## Control of the lattice parameter a of GaBiTeSe2 (P3m1) by way of the pressure

At which pressure does the lattice parameter a of GaBiTeSe2 (P3m1) reach 3.9791 Å, within 0.0010 Å? Calculations with LDA in CP2K are used to find out. The accessible settings are limited to 0, 0.5, 1 and 1.5 GPa.

The search begins at 0 GPa, which gives 4.0066 Å. The value so far is too high. Since pressure usually shortens the lattice parameters, the next setting is 0.5 GPa. It gives 3.9969 Å. By a linear estimate from the two most recent runs, the target lies at about 1.42 GPa. At 1.5 GPa, the nearest available setting, the result is 3.9785 Å. This is within the tolerance, and the search ends.